# Identifying a crystal with a prescribed ionisation energy among films that contain lead

The goal was to identify which of 13 films that contain lead has an ionisation energy of 5.20 eV to within 0.10 eV. For this purpose, the ionisation energy was calculated with HSE06@PBE in GPAW, one candidate after another. The geometries underlying these results were relaxed with PBEsol in a preceding step. Values of the band gap for all candidates are available from earlier calculations and are listed below.

```
candidate,crystal structure,film,band gap (eV)
Pb3TeSe2(010),P2_1/m,6.6 Å,1.0
Sn2PbTe2Se(11-20),P3m1,8.8 Å,1.0
CdPbSeS(11-20),R3m,4.0 Å,2.5
BaPbH2Cl2(100),–,"9 Å, Pb at the surface",2.9
Pb2TeS(11-20),P3m1,4.3 Å,1.6
CaPbF4(010),P2_1/m,5.6 Å,6.0
PbSe(110),–,"9 Å, Pb at the surface",1.6
BaSnPbO4(001),–,"13 Å, Pb at the surface",3.7
MoPbO4(001),I4_1/a,6.0 Å,4.4
PbBrF(100),P4/nmm,6.2 Å,3.5
BaPbTe2(110),–,"10 Å, Pb at the surface",1.2
Pb2SeS(100),P4/nmm,4.3 Å,2.2
SnPbSe2(11-20),R-3m,8.5 Å,1.2
```

For films that contain lead, a larger band gap has mostly been found alongside a higher ionisation energy in earlier results, which informed the order in which candidates were examined.

1. The first candidate, PbBrF(100), gives an ionisation energy of 6.51 eV.
2. As the value lies above the target, the search continued with Pb2TeS(11-20), which has a smaller band gap of 1.6 eV and gives 5.08 eV.
3. This is below the target, so we turned to a crystal with a larger band gap, namely Pb2SeS(100) (2.2 eV), which gives 5.26 eV.

Its value matches the target of 5.20 eV within the tolerance, so this is the crystal that was sought.